**Finding the share of Si replaced by Ge at which V2CoNiSi2 (P-4m2) has a desired volume per atom**

To establish the share of Si replaced by Ge at which the volume per atom of V2CoNiSi2 (P-4m2) equaled 14.082 Å³ to within 0.040 Å³, a series of SevenNet-l3i5 calculations was run in SevenNet. Only the settings 0, 25, 50, 75 and 100 % were available for the calculations.

The search began at 50 %, which gave 13.870 Å³. With the value below the target and only one run available, the direction was unknown. A second run at 100 % gave 14.244 Å³. A straight line through the last two runs reached the target at about 78 %. The nearest available setting, 75 %, gave 14.062 Å³. The target of 14.082 Å³ was thus met within the tolerance, and no further runs were made.